### Solution sheet: electron affinity of films that contain nitrogen

Task: among 13 films that contain nitrogen, find one with an electron affinity of 4.536 eV, within 0.100 eV. Each candidate is calculated in turn with PBEsol+D3(BJ) in GPAW. The crystal structures were relaxed beforehand with a different method, PBEsol. We already have the band gap of each candidate from earlier calculations. They are listed below.

```
candidate            crystal structure                    film  band gap (eV)
Al2PN(11-20)                       R3m                   5.2 Å           0.77
Ga3As2N(11-20)                    P3m1                   3.7 Å           2.10
Si3N4(0001)                     P6_3/m                   4.4 Å           1.29
AlGaPN(11-20)                     P3m1                   7.0 Å           1.09
GaN(10-10)                    wurtzite                   8.3 Å           1.71
CaGeN2(110)                      I-42d                   3.8 Å           1.66
Ga4Sb2AsN(11-20)                     –   8 Å, N at the surface           0.32
NaLiH4N2(010)                     Fdd2                  10.5 Å           2.33
LiMgN(101)                    P4_2/mmc                  11.5 Å           1.28
AlN(110)                   zinc blende                   6.2 Å           2.51
ZnSiN2(11-20)                     P3m1                   7.6 Å           1.09
BaCSNCl(010)                    P2_1/m                   9.1 Å           3.95
In20As3P15N2(11-20)                  –  10 Å, N at the surface           0.82
```

Earlier results for films that contain nitrogen show that a larger band gap mostly goes with a smaller electron affinity. We use this to choose.

1. We begin with In20As3P15N2(11-20) and get 4.228 eV.
2. That is too low. So a crystal with a smaller band gap is next: Al2PN(11-20), with 0.77 eV. It gives 4.452 eV.

This crystal fits. The search stops here.